## A target density among crystals that contain oxygen

Among 14 crystals that contain oxygen, we look for a density of 5.786 g/cm³ within 0.100 g/cm³, computing each candidate with MACE-MPA-0 in MACE. We start from the mean atomic mass, which is known for all candidates:

```
candidate,structure,mean atomic mass (u)
Sc2MoN2O2,P-6m2,35.12
TiSi2SnO8,Pmmm,29.23
SrGa2O4,Cc,41.58
CaSeO4,P6_222,30.51
LaYGa2O6,P3m1,46.33
CaTi2ZnO6,P4/mmm,29.72
Au2PtSnO4,P-3m1,96.47
CaMgO2,Pmn2_1,24.10
CaLaTiFeO6,F-43m,37.87
SiO2,Cc,20.03
NbRuO4,Pmn2_1,43.00
NaMgAlO3,C2/c,20.38
NaNiO2,C2/m,28.42
LiCu3O8,Amm2,27.13
```

Earlier results indicate that, among crystals that contain oxygen, the density is mostly higher when the mean atomic mass is higher. We let this guide the search.

1. Candidate one is CaMgO2, which yields 2.856 g/cm³.
2. The result lies below the target. We move to a higher mean atomic mass and choose LaYGa2O6 (46.33 u), which yields 6.093 g/cm³.
3. A straight line through the last two results puts the target at a mean atomic mass of about 44.22 u. Among the remaining candidates NbRuO4 comes nearest (43.00 u), and it gives 6.074 g/cm³.
4. This is too high, so we take a crystal with a lower mean atomic mass next: SrGa2O4, whose mean atomic mass is 41.58 u. It gives 4.561 g/cm³.

After four runs, we stop the search. Judging from the results and the rule that guides the search, the wanted crystal has a mean atomic mass between 41.58 u and 43.00 u. No remaining candidate has a mean atomic mass in this interval. Of the computed crystals, NbRuO4 comes closest, with 6.074 g/cm³.